Finding the strain along the line at right angles to a shortest lattice vector under uniaxial stress that gives Ga3TeS2 (single layer) a chosen minimum direct gap

We want to find the strain along the line at right angles to a shortest lattice vector under uniaxial stress at which Ga3TeS2 (single layer) has a minimum direct gap of 1.53 eV, give or take 0.01 eV. To find it, we run PBE calculations in VASP. The available settings are limited to 0, +0.75, +1.5 and +3 %.

Our first try is at 0 %, which gives 1.65 eV. The first run already used a setting at one end of the range, and its result came out too high. That leaves only the settings on one side, so the next run uses +0.75 %, which gives 1.59 eV. Drawing a straight line through the last two results, we expect the target near +1.50 %. We take the closest available setting, +1.5 %, and get 1.53 eV. This is close enough to the target, and no further runs are needed.

To close this part, the table below shows each of the runs in turn, in the order they were made.

| strain (%) | minimum direct gap (eV) |
|---|---|
| 0 | 1.65 |
| 0.75 | 1.59 |
| 1.5 | 1.53 |